# Search among crystals of space group R-3m that contain fluorine for a target maximum zone-centre phonon frequency without LO shift

The aim is to find, among 9 crystals of space group R-3m that contain fluorine, one with a maximum zone-centre phonon frequency without LO shift of 243.29 cm⁻¹, within 10.00 cm⁻¹. Candidates are calculated one after the other with PET-MAD-S 1.6 in UPET 0.3.1.

The table lists the volume per atom of every candidate, taken from earlier calculations.

```
candidate   volume per atom (Å³)
SrCaF4                    14.862
NaInF4                    12.688
NaSbF4                    14.132
AlGaCu6F12                13.704
Na6AlGaF12                12.615
Cd2NF                     14.373
NaBrF2                    18.253
NaGaF4                    11.095
BaSrCl2F2                 25.579
```

Earlier results for crystals of space group R-3m that contain fluorine show that those with a larger volume per atom mostly have a lower maximum zone-centre phonon frequency without LO shift. This guides the choice of candidates.

Run 1: Na6AlGaF12, with a maximum zone-centre phonon frequency without LO shift of 678.92 cm⁻¹. The value is too high. The candidate BaSrCl2F2 has a larger volume per atom, 25.579 Å³, and its result is 247.33 cm⁻¹. The crystal meets the criterion, so no further candidate is needed. Total: two runs.